Which of 11 crystals that contain nickel comes to a transverse speed of sound of 1.55 km/s, within 0.05 km/s, is found by calculating the candidates one after another with SevenNet-l3i5 in SevenNet.

Here is the volume per atom for each candidate, as found in earlier calculations.

| candidate | volume per atom (Å³) |
|---|---|
| MnFeNiPt (Pmmm) | 12.678 |
| Ti2Ni (antifluorite) | 16.498 |
| GaNiAgPd (Cm) | 14.897 |
| CoNiMoSi6 (I4mm) | 14.027 |
| Ni2PdPt (C2/m) | 13.518 |
| V6NiSn (Pm-3) | 13.999 |
| Al3NiIrRu (P4mm) | 13.233 |
| Al3Ni2Ru (P-3m1) | 12.530 |
| YCo3NiB (P6/mmm) | 12.383 |
| Co3Ni3Cu2 (P4mm) | 11.072 |
| Cr3NiAs4 (P-3m1) | 15.821 |

Among crystals that contain nickel, a larger volume per atom has mostly gone together with a lower transverse speed of sound in earlier results, and the search makes use of this.

1. For V6NiSn, tried first, the transverse speed of sound is 2.20 km/s.
2. To bring the value down toward the target, we take Cr3NiAs4, with a larger volume per atom of 15.821 Å³. Its result is 2.55 km/s.
3. Against expectation, the result for Cr3NiAs4 is further from the target than before. The volume per atom is only part of the story, and the search proceeds. To bring the value down toward the target, we take Ti2Ni, with a larger volume per atom of 16.498 Å³. Its result is 1.54 km/s.

With this, the target of 1.55 km/s is met within the tolerance, and the search among the crystals is over.